Biaxial strain in the (0001) plane and the mean nearest-neighbour distance of AlGa2N3 (P3m1)

This section asks one question. What biaxial strain in the (0001) plane gives AlGa2N3 (P3m1) a mean nearest-neighbour distance of 1.9182 Å, within 0.0010 Å? Runs with PBEsol in VASP 6.6.1 settle it. The available settings are -1, 0, +1 and +2 %. No others can be used.

We start at -1 %. The result is 1.9086 Å. A value that is too low calls for a change of setting. Since stretching a crystal usually moves its atoms apart, the change went toward +1 %. This gave 1.9257 Å. The last two runs suggest, on a straight line, about +0.1 %. So the next run is at 0 %, the nearest setting. It gives 1.9176 Å. The value falls within the tolerance. The search took three runs in all.